For RbAu3Se2 (P-3m1), we search for the strain along [0001] under uniaxial stress that gives a volume per atom of 31.86 Å³ within 0.01 Å³. The runs use MACE-MPA-0 in MACE. Calculations are available only at -0.75, 0, +0.75 and +1.5 %.

We start at 0 %. This gives 31.67 Å³. The current result is too low. It is known that stretching a crystal usually gives it more volume. The search therefore moves to +0.75 %, which gives 31.76 Å³. A straight line through the last two runs reaches the target at about +1.58 %. The nearest available setting is +1.5 %. It gives 31.86 Å³. The result lies within the tolerance. The search ends after three runs.